Among 11 crystals of space group Cm, a crystal with a minimum optical phonon frequency of 39.61 cm⁻¹, within 4.00 cm⁻¹, was sought. Candidates were calculated one after another using PET-OMat-S in UPET.

Earlier calculations had already given bulk modulus for every candidate. These values are listed below.

```
candidate   bulk modulus (GPa)
YAl2GaN4                 147.6
Si8Ge3C5                 128.3
Ni3Sn2Bi2                 84.9
CdCu3O4                  110.7
SiC11                    352.4
MgZnCd2Te4                36.0
Al2GaAs2P                 69.3
Ta2WMo3C6                302.3
Al4In2P5N                 77.2
Al3Ga3AsN5               142.4
MgNiSe2                   47.8
```

For crystals of space group Cm, earlier results indicated that minimum optical phonon frequency mostly rose with bulk modulus, with a higher bulk modulus giving a higher minimum optical phonon frequency. Candidates were chosen accordingly. Ni3Sn2Bi2 was calculated first and gave 69.72 cm⁻¹. The value was too high. The search moved to a lower bulk modulus with MgNiSe2 (47.8 GPa), which gave 39.55 cm⁻¹. The tolerance was met with this crystal, and the search ended.